At which strain along [001] under uniaxial stress does the density of TiSn3Se4S4 (C2/m) reach 4.944 g/cm³, within 0.005 g/cm³? Calculations with PBEsol in GPAW are used to answer this question. Within this study, a crystal can be computed at -2.4, -1.2, 0, +1.2 and +2.4 % only.

The search begins at 0 %, where the result is 4.933 g/cm³. It is well established that stretching a crystal usually lowers its density. As the current result was too low, the setting −2.4 % was the sensible next choice, and it returned 4.980 g/cm³. The results at −2.4 % and 0 % bracket the target. A run at −1.2 %, which lies between them, yields 4.957 g/cm³. Between the neighbouring settings −1.2 % and 0 %, the results straddle 4.944 g/cm³, and neither is close enough to count as a success. Of the two, 0 % comes nearer, giving 4.933 g/cm³. A linear estimate places the target at roughly −0.6 %.